At which pressure does the volume per atom of CaMg2As2 (P-3m1) reach 22.9 Å³, within 0.1 Å³? This section answers the question with PET-OMat-S calculations in UPET 0.3.1. Calculations are available only at 0, 1, 2, 3 and 4 GPa.

A first calculation at 4 GPa yields 22.1 Å³. So far the value is too low. It is known that pressure lowers the volume per atom. The next run accordingly used 3 GPa and obtained 22.5 Å³. From a linear estimate through the last two points, the target lies at about 2.0 GPa. The next run therefore uses 2 GPa and gives 22.9 Å³. This meets the target 22.9 Å³ within the tolerance, and no further run is needed.